Here the search is over 14 crystals that contain aluminium for a maximum zone-centre phonon frequency without LO shift of 393 cm⁻¹, allowing 10 cm⁻¹. The calculations are done one at a time with PET-MAD-S 1.6 in UPET.

The bulk modulus values below come from earlier calculations, one for each candidate.

```
candidate,bulk modulus (GPa)
Hf6AlSiC4 (P-6m2),158.21
Zr4Al2CN (P-3m1),123.98
InAlN2 (R-3m),224.88
YSc4Al2InN8 (Cm),147.10
AlIn4Sb2P3 (R3m),56.03
Al6SbAs3P2 (Cm),67.94
Al4Sb2AsP (Pm),60.32
AlGa3Sb2P2 (P3m1),62.89
Al10WMo (P312),127.47
Ti3AlSi2 (P6_3/mmc),110.17
Li2AlRh (F-43m),82.54
AlCuAu2 (I-4m2),138.00
Al3GaIn2Sb6 (Cm),47.92
Al5As4P (Cm),69.97
```

Earlier results for crystals that contain aluminium suggest that a higher bulk modulus usually goes with a higher maximum zone-centre phonon frequency without LO shift, and we use that to guide the choice.

1. For the first calculation I took Zr4Al2CN. The result is 586 cm⁻¹.
2. The value is above the target. A crystal with a lower bulk modulus is needed, so I took AlIn4Sb2P3 (bulk modulus of 56.03 GPa), and it gives 354 cm⁻¹.
3. A linear estimate based on the last two results points to a bulk modulus of around 67.45 GPa. I took Al6SbAs3P2, whose bulk modulus of 67.94 GPa is closest, and got 397 cm⁻¹.

This crystal matches the target within tolerance, which ends the search.